At which biaxial strain in the (0001) plane does the density of NaLiTe2 (P6_3/mmc) reach 4.16 g/cm³, within 0.01 g/cm³? I answer this with PBE calculations in SIESTA. I can run calculations only at the following settings: -1.5, -0.75, 0, +0.75 and +1.5 %.

At 0 %, the result is 4.11 g/cm³.
So far the result is too low. Because stretching a crystal usually lowers its density, the next run used −0.75 %. It gives 4.16 g/cm³.
The value is close enough to 4.16 g/cm³, so I end the search after two runs.